From a set of 12 films that contain antimony, a crystal with an electron affinity of 4.15 eV, within 0.04 eV, is to be found. For this, PBE calculations in CP2K 2026.2 are carried out on one candidate after another. The geometries were not optimized with the present method. They had been relaxed with PBEsol in advance.

For each candidate, the band gap has already been calculated. The values are as follows.

\begin{tabular}{lrrr}
\hline
candidate & crystal structure & film & band gap (eV) \\
\hline
In3Sb2As(11-20) & P3m1 & 4.5 Å & 1.2 \\
BiSbTe2Se(010) & Cm & 8.5 Å & 0.4 \\
Al3Ga2Sb5(100) & C2 & 14.5 Å & 0.4 \\
LuScNi2Sb2(11-20) & R3m & 4.3 Å & 0.3 \\
GaInSbAs(11-20) & R3m & 4.3 Å & 1.3 \\
In3SbP2(100) & I-4m2 & 8.6 Å & 0.7 \\
Ca4SbAsO(100) & I4mm & 4.6 Å & 1.2 \\
Bi2Sb2Te5Se(010) & Cm & 8.6 Å & 0.6 \\
TaGe2Sb(11-20) & R3m & 3.7 Å & 0.5 \\
GaAlSb2(11-20) & P3m1 & 8.7 Å & 1.0 \\
Ga3SbAs2(100) & I-4m2 & 10.3 Å & 0.5 \\
Al2Ga3Sb5(11-20) & R3m & 4.3 Å & 1.2 \\
\hline
\end{tabular}

The choice of the next candidate is guided by earlier results for films that contain antimony, in which a larger band gap is mostly accompanied by a smaller electron affinity.

Beginning with In3SbP2(100), the calculation yields an electron affinity of 4.00 eV. To bring the result up, a candidate with a smaller band gap is needed. The next calculation is for Bi2Sb2Te5Se(010), with a band gap of 0.6 eV, and gives 4.15 eV. This lies within the tolerance, and the crystal is accordingly the one being looked for.